We want to find the strain along [001] under uniaxial stress at which TiSi2 (Fddd) has a density of 4.15 g/cm³, to within 0.01 g/cm³. The calculations use PBE in VASP. Only the settings -3, -2, -1 and 0 % can actually be computed here.

A first run at 0 % comes out at 4.06 g/cm³. The current value is too low. From physics, stretching a crystal usually lowers its density, so the search moves on to -1 %. The result is 4.09 g/cm³. A straight line through the last two runs reaches the target at about -3.0 %. The nearest available setting is -3 %, and it gives 4.15 g/cm³. This is within the tolerance, and no further runs are needed.